### Finding the pressure at which PbSb2O6 (R-3m) reaches a set minimum direct gap

The question is at which pressure the minimum direct gap of PbSb2O6 (R-3m) comes to 2.272 eV, within 0.008 eV. The runs use PBEsol in Quantum ESPRESSO 7.5. Before these calculations, the structures had been relaxed with PBE. The available settings are 0, 1.5, 3 and 4.5 GPa. No other setting can be run.

The first run, at 0 GPa, gives 2.218 eV. The value from the first run is too low. That run used an extreme setting, so only one direction is left. We take 3 GPa next. The result is 2.327 eV.

The last two runs define a straight line. It meets the target near 1.5 GPa. The closest setting is 1.5 GPa, which gives 2.277 eV. The target 2.272 eV is met within the tolerance. The search ends here.